The goal is the strain along [001] under uniaxial stress that brings the mean nearest-neighbour distance of Co2Ni3Cu2 (Cm) to 2.426 Å, with a tolerance of 0.001 Å. The runs use PBEsol in the unnamed plane-wave code. The search is limited to the settings -1.6, -0.8, 0, +0.8 and +1.6 %.

The search begins at -1.6 %, with a result of 2.423 Å. The current result is too low, and stretching a crystal usually moves its atoms apart. The next run therefore uses 0 % and yields 2.429 Å. From a linear estimate on the last two points, the target lies at about -0.80 %. The run at the nearest setting, -0.8 %, gives 2.426 Å. The target of 2.426 Å is met within the tolerance, so no further run is needed.